Which of 8 crystals of space group Im-3m has a maximum atomic spin moment of 1.78 μB, within 0.20 μB? The maximum atomic spin moment is calculated with PBE+U in VASP 6.6.1, one candidate at a time. Values of the volume per atom for all candidates were available from earlier calculations and are collected below.

```
candidate	volume per atom (Å³)
Eu6Ga4Pt13	20.1
Li2Eu3Ni6	16.7
Eu3Ni6Au2	17.8
Cs4Fe3NiF12	16.0
Gd4Ga12Co	19.0
Ba4V3AgO12	13.6
Gd4MgGa12	20.2
Eu3Pd6Ge2	20.9
```

Since earlier results for crystals of space group Im-3m mostly pair a larger volume per atom with a larger maximum atomic spin moment, the candidates are chosen accordingly.

A first calculation for Eu3Pd6Ge2 gives 6.74 μB. Being above the target, this calls for a smaller volume per atom. Cs4Fe3NiF12, at 16.0 Å³, gives 3.79 μB. This is too high, so a crystal with a smaller volume per atom is next: Ba4V3AgO12, with a volume per atom of 13.6 Å³. It gives 0.00 μB. For the target of 1.78 μB, the computed values and the search rule place the required volume per atom between 13.6 Å³ and 16.0 Å³. No remaining candidate has volume per atom in this range, so the search was stopped after three runs. The nearest value obtained was 0.00 μB, for Ba4V3AgO12.